## Selection from crystals that contain silver on the basis of shear modulus

Which of 9 crystals that contain silver has a shear modulus of 35 GPa, within 1 GPa, was determined by calculating the shear modulus of the candidates one by one with PET-OMat-S in UPET. Earlier calculations provide the volume per atom for every candidate. These values are given below.

```
candidate      structure  volume per atom (Å³)
NaAg3Cl4           P-43m                28.330
Ag2HgSiTeSe3          Cm                28.079
ThAg2             P6/mmm                23.229
AgPSe               Pnma                23.411
AgAu3         Cu3Au type                17.878
In4NiAg           P4/mmm                22.493
Cd3CoAgAu3          P4mm                18.114
TbGaAg2          Heusler                20.045
Cu4Ag3Rh            Pmm2                14.379
```

The choice of the next candidate was based on earlier results for crystals that contain silver, according to which a larger volume per atom is mostly accompanied by a lower shear modulus.

A value of 30 GPa was obtained for the first candidate, ThAg2. The result lay below the target. Accordingly, a candidate with a smaller volume per atom was selected, namely TbGaAg2 (20.045 Å³), which gave 12 GPa. Contrary to expectation, the value obtained for TbGaAg2 lies further from the target, showing that the volume per atom alone does not govern the outcome. The search was continued. Since the value fell short of the target, Cu4Ag3Rh, with a smaller volume per atom of 14.379 Å³, was calculated next, yielding 35 GPa. After three runs, Cu4Ag3Rh was identified as meeting the target of 35 GPa, with 35 GPa.